## Tuning the density of Si2N2O (Cmc2_1) through the pressure

Aim: find the pressure at which Si2N2O (Cmc2_1) has a density of 2.88 g/cm³, within 0.02 g/cm³, using PBEsol in VASP. The only available settings are 0, 4, 8 and 16 GPa.

Starting at 0 GPa gives 2.77 g/cm³. Pressure raises the density. With the current value too low, the next setting is 8 GPa, which yields 2.99 g/cm³. The linear estimate from the last two runs is about 4.0 GPa, so the next run is at 4 GPa, the nearest setting: 2.87 g/cm³. With this result inside the tolerance, the search is complete.